I looked for the thickness of a film with (10-10) faces at which BP (wurtzite) has a band gap of 0.570 eV, within 0.020 eV. The runs used PBE in GPAW. We can only run it at 5.5, 8.3, 11.1 and 13.8 Å.

The first run, at 13.8 Å, gave 0.502 eV. Since the first setting sits at the edge of the range and fell short, only one direction is open. I ran 8.3 Å next. The result is 0.714 eV. The target sits between what 8.3 Å and 13.8 Å gave. A run at 11.1 Å, between them, gave 0.564 eV. This lies within the tolerance of the target. The search took three runs.